## Screening of crystals of space group Cm for a target shear modulus

The task is to find, among 11 crystals of space group Cm, one with a shear modulus of 23.16 GPa within 2.00 GPa. Candidates are calculated one by one with PET-OMat-S in UPET 0.3.1.

Each candidate's mean nearest-neighbour distance, as found in earlier calculations, appears in the table below.

| candidate | mean nearest-neighbour distance (Å) |
|---|---|
| YAlIn2N4 | 2.049 |
| SiC11 | 1.568 |
| Al2Ga3InAs5P | 2.467 |
| Hf4Te3S5 | 2.631 |
| Ni3CuSn2Bi | 2.573 |
| Sr4LiGaAs4 | 2.778 |
| Al3InSb3As | 2.624 |
| Cd4Te2SeS | 2.704 |
| AlGa5As6 | 2.487 |
| Mg4CdO5 | 2.014 |
| Ge5C3 | 1.923 |

Among crystals of space group Cm, a larger mean nearest-neighbour distance has mostly gone with a lower shear modulus in earlier results, and the search uses this as a guide.

First comes SiC11. Its shear modulus is 354.23 GPa. Since the value lies above the target, Sr4LiGaAs4 is chosen next for its larger mean nearest-neighbour distance of 2.778 Å. It yields 23.13 GPa. With 23.13 GPa, Sr4LiGaAs4 meets the target of 23.16 GPa after two runs.